Using the unnamed code with r2SCAN, a series of runs is made to locate the share of Ti replaced by Sn at which the volume per atom of TiO2 (rutile) matches 11.7 Å³ to within 0.1 Å³. The set of permitted settings is limited to 0, 25, 50, 75 and 100 %, and any run must use one of these.

The first run, at 25 %, gives 10.8 Å³. This is below the target, and a single run does not show which way to move, so a second run is made at 50 %. It gives 11.3 Å³. A straight line through the last two runs reaches the target at about 70 %. The nearest available setting is 75 %, which gives 11.7 Å³. This falls within tolerance, so the search is complete after three runs.